# Looking through crystals that contain silicon for a suitable maximum zone-centre phonon frequency without LO shift

This part looks for a crystal among 12 crystals that contain silicon whose maximum zone-centre phonon frequency without LO shift is 330.29 cm⁻¹, with a tolerance of 30.00 cm⁻¹. Candidates are calculated one after the other with PBE, using VASP 6.6.1. The following table shows the volume per atom of the candidates, which is known from earlier calculations.

```
candidate  structure  volume per atom (Å³)
HfSiO4      I4_1/amd                10.970
ScTaSi2O8      I-4m2                10.647
MgAl2SiO6      P-6m2                 9.846
WSiC2          P-4m2                11.952
HfSiGe2O8       Pmmm                10.139
HfWSi2         P-6m2                16.430
SiSn3         P6_3mc                32.150
Mg4SiGeO8       C2/m                10.300
Au2SiP2         Cmcm                19.947
CoWSi2        P4/mmm                12.617
NbSi2O6         C222                16.715
HfPtRuSi2      I-4m2                15.629
```

Earlier results for crystals that contain silicon show that those with a larger volume per atom mostly have a lower value of the maximum zone-centre phonon frequency without LO shift. This was used to guide the choice of candidates.

The search starts with HfSiGe2O8, which gives 856.76 cm⁻¹. The result lies above the target, so Au2SiP2 is tried next, as its volume per atom is larger (19.947 Å³). It gives 547.10 cm⁻¹. Since the result is above the target, a crystal with a larger volume per atom is chosen next. This is SiSn3, whose volume per atom is 32.150 Å³, and it gives 314.43 cm⁻¹. This matches the target of 330.29 cm⁻¹ within the tolerance, so the search among the crystals ends here.